Which of 11 crystals that contain tellurium has a band gap of 2.247 eV, within 0.100 eV? To find out, we calculate the band gap of one candidate after another with DD-r2SCANH in VASP. The crystal structures used here had been relaxed beforehand with HSE06.

To guide the choice, the table below gives the known mean atomic mass of every candidate.

```
candidate              mean atomic mass (u)
GaBiTeO6 (P312)                        55.8
PbTe (rock salt)                      167.4
Ag3TeC3S2N3 (Cm)                       49.4
Al2Ag2TeSe3 (C2)                       79.3
ZnTe (wurtzite)                        96.5
AlAgTeSe (I2_12_12_1)                  85.4
ZnTe (P6_422)                          96.5
Zn3TeS2 (Cmc2_1)                       64.6
AlAuTe2 (I-42d)                       119.8
Zn6TeS5 (P31m)                         56.7
Al2CuAsTe2 (I-4m2)                     74.6
```

For crystals that contain tellurium, previous results indicate that the band gap is mostly smaller where the mean atomic mass is higher. This trend is used to choose candidates. The first candidate is GaBiTeO6, and its band gap comes out as 4.372 eV. The result lies above the target. We therefore move to a higher mean atomic mass and calculate AlAuTe2 (119.8 u), which yields 1.202 eV. Since the value is too low, the next candidate is AlAgTeSe, with a lower mean atomic mass of 85.4 u. Its result is 2.285 eV. It matches the target of 2.247 eV within the tolerance, and the search stops after three runs.